## The strain along [11-20] under uniaxial stress at which LiNbO2 (P6_3/mmc) attains a prescribed volume per atom

This section determines, by calculation with r2SCAN in the unnamed plane-wave code, the strain along [11-20] under uniaxial stress that gives LiNbO2 (P6_3/mmc) a volume per atom of 9.41 Å³ to within 0.01 Å³. At settings other than -3, -2, -1 and 0 %, no runs could be done.

Starting at -1 %, one obtains 9.46 Å³. It is known that stretching a crystal usually gives it more volume. With the current value too high, the search therefore moves to -2 %, where the result is 9.41 Å³. This result is close enough to the target of 9.41 Å³, so the search stops here, after two runs in total.